The question is which of 12 crystals of four elements has a band gap of 1.24 eV, within 0.06 eV. The band gap is calculated for one candidate at a time with revPBE+D3(BJ) in CP2K 2026.2.

The following table lists the previously calculated formation energy of each candidate.

```
candidate,structure,formation energy (eV/atom)
AlB2AsN2,Cm,-0.4892
Zn5CdSeS5,P3m1,-0.8333
CdPbTeSe,P3m1,-0.2386
Ga4InSb3P2,R3m,-0.1415
Sr2CN2Cl2,C2/m,-1.7300
Cd2HgSe2S,I-4m2,-0.4600
Rb2SnPbI6,P4/mmm,-1.2500
Zn4CdSe4S,Imm2,-0.6573
Al3SbPN,P3m1,-0.2466
AlInSbAs,Pm,-0.1082
AlIn2AsP2,Cm,-0.2600
Rb2SnPbCl6,P4/mmm,-1.5968
```

For crystals of four elements, earlier results show that a higher formation energy mostly goes with a smaller band gap. This was used to guide the choice. A first calculation for Zn5CdSeS5 yields 1.42 eV. Too high a value is obtained, so the search moves to a higher formation energy. Zn4CdSe4S, at -0.6573 eV/atom, gives 1.25 eV. For Zn4CdSe4S, 1.25 eV is obtained, close enough to 1.24 eV, so the search ends after two runs.